Calculations with PBEsol, run in VASP 6.6.1, are used here to find the biaxial strain in the (0001) plane that brings the maximum zone-centre phonon frequency without LO shift of AlCuO2 (R-3m) to 747.35 cm⁻¹ within 0.50 cm⁻¹. The calculations can only be run at a fixed set of settings: -0.5, 0, +0.5 and +1 %.

At 0 %, the starting point, the result is 753.35 cm⁻¹. The value is above the target. With a single point the direction is unclear, so the next run is at -0.5 %, giving 756.80 cm⁻¹.

Going by a straight line through the last two runs, the target should be near +0.87 %. The nearest setting, +1 %, produces 747.51 cm⁻¹. At +1 %, with 747.51 cm⁻¹, the target of 747.35 cm⁻¹ is reached within the tolerance.